Goal: a mean nearest-neighbour distance of 2.533 Å for Ca2NCl (R-3m), within 0.002 Å, set by shear strain between [1-100] and [11-20]. All runs are PBEsol calculations in VASP. Only the following settings are available for runs: 0, +1.5, +3 and +4.5 %.

Starting at 0 % gives 2.546 Å.

The first run already used a setting at the end of the range, and its value came out too high. That leaves only the settings on one side of it, so the next run uses +1.5 %. It gives 2.534 Å.

The result lies within the tolerance, and no further runs are needed.